### Matching a set effective hole mass within a group of crystals of three elements

The search looks among 12 crystals of three elements for one with an effective hole mass of 1.181 mₑ, within 0.050 mₑ. Each candidate is calculated in turn with PBEsol in FLEUR. All structures were first relaxed with PBE. The values were then calculated on these structures. Earlier calculations provide the band gap of all candidates. They are collected in the table below.

\begin{tabular}{lrr}
\hline
candidate & structure & band gap (eV) \\
\hline
MgIn2O4 & spinel & 1.7 \\
MgPb2Br6 & P-3m1 & 2.6 \\
Li7AgO4 & P-43m & 2.3 \\
Li6AsP & P-6m2 & 0.6 \\
LiGaC & P6\_3/mmc & 1.1 \\
LuTlO2 & R-3m & 1.0 \\
ScInN2 & P-3m1 & 0.6 \\
YInN2 & R-3m & 1.4 \\
HgHF & half-Heusler & 0.6 \\
LiCuCl2 & P4/mmm & 0.4 \\
HfSnO4 & Cmmm & 2.1 \\
ZrPtGe & half-Heusler & 1.2 \\
\hline
\end{tabular}

For crystals of three elements, earlier results link a larger band gap with a larger effective hole mass in most cases. The choice of the next candidate followed this rule. Li7AgO4 is calculated first. Its effective hole mass comes out as 1.681 mₑ. The result is too high. The next crystal, LiGaC, has a smaller band gap of 1.1 eV. It yields 0.330 mₑ. A straight line through the two latest results points to a band gap near 1.9 eV. MgIn2O4 has a band gap of 1.7 eV, the closest among those left. The result is 1.433 mₑ. A straight line through the last two results puts the target at a band gap of about 1.6 eV. Of the remaining candidates, YInN2 comes nearest, with 1.4 eV. It gives 0.605 mₑ. Of the values computed in four runs, the one for MgIn2O4 (1.433 mₑ) came closest. By those results and the search rule, the wanted crystal should have a band gap between 1.4 eV and 1.7 eV. No untried candidate falls there, so the search ends without a result.